### Which strain along [010] under uniaxial stress gives Al2InP3 (Pmm2) the wanted mean nearest-neighbour distance

Calculations with PBE in VASP determine at which strain along [010] under uniaxial stress the mean nearest-neighbour distance of Al2InP3 (Pmm2) reaches 2.4186 Å, to within 0.0006 Å. Only the settings 0, +1, +2 and +3 % can be computed.

The first run, at +2 %, gives 2.4223 Å. So far the result is too high. Because stretching a crystal usually moves its atoms apart, the search moves to +1 %. The result there is 2.4184 Å. This matches the target within the tolerance. The search ends here, after two runs.